# Search of crystals that contain tin by effective hole mass

The candidates are 14 crystals that contain tin. The goal is an effective hole mass of 2.1 mₑ, within 0.1 mₑ. We calculate the effective hole mass of one candidate after another, with PBEsol in VASP. The structures come from an earlier relaxation with PBE. We already have the minimum direct gap of each candidate from earlier calculations. They are listed below.

| candidate | structure | minimum direct gap (eV) |
|---|---|---|
| SnC | P6_3mc | 0.7 |
| Si3SnO8 | Pmm2 | 3.0 |
| Ba7CaSn8O24 | Pm-3m | 0.4 |
| Zn2GeSnN4 | Pc | 0.7 |
| MgZn5Sn2Te8 | P3m1 | 1.0 |
| Si2SnC3 | Cm | 1.2 |
| HfSnPb2O6 | P4/mmm | 2.4 |
| Ti2Sn3O10 | P-42_1m | 1.4 |
| ZrSn2PbO6 | P4/mmm | 1.3 |
| MgSnPb4Te6 | P-3m1 | 0.6 |
| Li2ZnSnSe4 | I-4 | 1.4 |
| BaAl2SnO6 | R3 | 1.7 |
| ZnSnO3 | R32 | 1.1 |
| HfSnO4 | P2/c | 3.1 |

For crystals that contain tin, those with a larger minimum direct gap mostly have a larger effective hole mass. This guides the choice. SnC is calculated first. Its effective hole mass is 0.2 mₑ. Too low. Next is Si3SnO8, whose minimum direct gap is larger (3.0 eV). The result is 1.4 mₑ. The value is too low. A larger minimum direct gap should help, so we try HfSnO4 (3.1 eV). It gives 2.1 mₑ. This is the crystal we were looking for.